I ran SCAN in VASP 6.6.1 to find the pressure at which Sn (bcc) reaches a density of 7.8 g/cm³. The tolerance was 0.1 g/cm³. The settings available to me are 0, 1.5, 3 and 4.5 GPa, and nothing in between.

The first run, at 0 GPa, gives 7.4 g/cm³. Right now the value is too low. Since pressure raises the density, I moved to 1.5 GPa. The value there is 7.6 g/cm³. From the last two runs, a linear estimate gives about 3.0 GPa. The closest available choice is 3 GPa. The result there is 7.8 g/cm³. This is close enough to 7.8 g/cm³. The search ends after three runs.